# Tuning the lattice parameter c of Si3SnC2 (P3m1) by varying the pressure

In this example, the pressure is sought at which the lattice parameter c of Si3SnC2 (P3m1) reaches 10.627 Å, within 0.040 Å. The question is answered by calculations with rev-vdW-DF2 in VASP 6.6.1. The choice of settings is limited, since a run can be set up only at 0, 2, 4 and 6 GPa.

At 0 GPa, the first run gives 11.132 Å. So far the result is too high. It is known that pressure usually shortens the lattice parameters. Accordingly, 2 GPa is tried next, and 10.869 Å is obtained. A straight line through the last two runs reaches the target at about 3.8 GPa. The nearest setting available is 4 GPa, where 10.618 Å is obtained. The result is close enough to the target, 10.627 Å, and no further runs are needed. In total, three runs were made.